At what strain along [001] under uniaxial stress does the volume per atom of CuAu3Sn4 (P2/m) reach 20.924 Å³, within 0.010 Å³? We answer this with LDA calculations in SIESTA. Runs are limited to -3, -2, -1 and 0 %, and no intermediate settings are available.

The first run, at 0 %, gives 20.943 Å³. Physically, stretching a crystal usually gives it more volume. As the value so far is too high, the next run was made with -1 %, which yields 20.895 Å³. No setting meets the tolerance. The target of 20.924 Å³ lies between the results for the neighbouring settings -1 % and 0 %, but neither is close enough. The closer of the two is 0 %, with 20.943 Å³, and a straight line between the two results reaches the target at about -0.4 %.